### Looking through erbium-doped crystals to match a required change in volume per atom

I wanted to find out which of 8 erbium-doped crystals had a change in volume per atom of 2.2 %, within 0.1 %. The candidates were calculated one at a time with PBEsol in the unnamed code.

Earlier calculations had given the distance to the site's neighbours for each candidate, as shown in the following table.

<table>
<tr><th>candidate</th><th>crystal structure</th><th>defect</th><th>mean distance to neighbours (Å)</th></tr>
<tr><td>TiSi3O8</td><td>P2/m</td><td>Er-doped, cell of 48 atoms</td><td>2.09</td></tr>
<tr><td>HfTiO4</td><td>F-43m</td><td>Er-doped, cell of 24 atoms</td><td>2.04</td></tr>
<tr><td>GaAs</td><td>I-4m2</td><td>Er-doped, +3% biaxial strain in the (001) plane, cell of 32 atoms</td><td>2.74</td></tr>
<tr><td>TiSi2O6</td><td>C2</td><td>Er-doped, cell of 36 atoms</td><td>2.04</td></tr>
<tr><td>HfSnO4</td><td>P-42_1m</td><td>Er-doped, cell of 24 atoms</td><td>2.16</td></tr>
<tr><td>Sc2AlInO6</td><td>R3</td><td>Er-doped, cell of 40 atoms</td><td>2.24</td></tr>
<tr><td>TiO2</td><td>Pnma</td><td>Er-doped, cell of 24 atoms</td><td>2.09</td></tr>
<tr><td>Ti2SiGeO8</td><td>Immm</td><td>Er-doped, cell of 36 atoms</td><td>2.10</td></tr>
</table>

Earlier results showed a trend for erbium-doped crystals: those with a larger distance to the site's neighbours mostly had a smaller change in volume per atom. This guided which candidate was tried.

The search began with Er-doped HfSnO4. Its change in volume per atom came out as 1.4 %. Since the result was below the target, I moved to a smaller distance to the site's neighbours and took Er-doped HfTiO4 (2.04 Å). This gave 2.2 %. The result was within the tolerance, so this crystal was the one looked for.